### Choosing the share of S replaced by Se that gives CdS (zinc blende) a target band gap

The share of S replaced by Se is varied until the band gap of CdS (zinc blende) lies within 0.050 eV of 1.816 eV. The band gap is obtained with GLLB-SC in GPAW 26.7.0. The structures were not relaxed with the method used here but with PBEsol. Only the settings 0, 25, 50, 75 and 100 % are available for calculation.

Starting at 100 %, the result is 1.445 eV.

At the starting setting, which lies at one end of the range, the value came out too low. All remaining candidates lie on one side of this setting. Of these, 75 % was run next. Its result is 1.629 eV.

A straight line through the last two runs reaches the target at about 50 %. The nearest available setting is 50 %, which gives 1.813 eV.

This result matches the target of 1.816 eV within the tolerance. The search ends here, after three runs.